The question here is which of 13 crystals of space group P-4m2 reaches a minimum direct gap of 0.49 eV, give or take 0.10 eV. We calculated the minimum direct gap one candidate at a time, using LDA in GPAW. The geometries were relaxed first, using PBEsol, and then kept fixed for these calculations.

We already have the mean atomic mass for all candidates. It is given in the following table.

| candidate | mean atomic mass (u) |
|---|---|
| Si3Ge | 39.2 |
| GaAlSb2 | 85.1 |
| Zr3HfO8 | 48.3 |
| ZnBeS2 | 34.6 |
| HfTiS4 | 59.1 |
| ZrHf3S8 | 73.6 |
| GaAlP2 | 39.7 |
| Zr2HfGeO8 | 46.8 |
| NbBiO4 | 61.0 |
| GaAlAs2 | 61.6 |
| YNbO4 | 41.0 |
| GaIn3P4 | 67.3 |
| Zn4Se3S | 66.3 |

Previous results for crystals of space group P-4m2 suggest that the mean atomic mass and the minimum direct gap tend to move in opposite directions: a higher mean atomic mass mostly means a smaller minimum direct gap. We let this guide our choice.

For GaIn3P4, our first candidate, we get a minimum direct gap of 0.62 eV. This is too high, so next we tried a crystal with a higher mean atomic mass: ZrHf3S8, whose mean atomic mass is 73.6 u. It gives 0.49 eV. This matches 0.49 eV within the tolerance, so the search is over.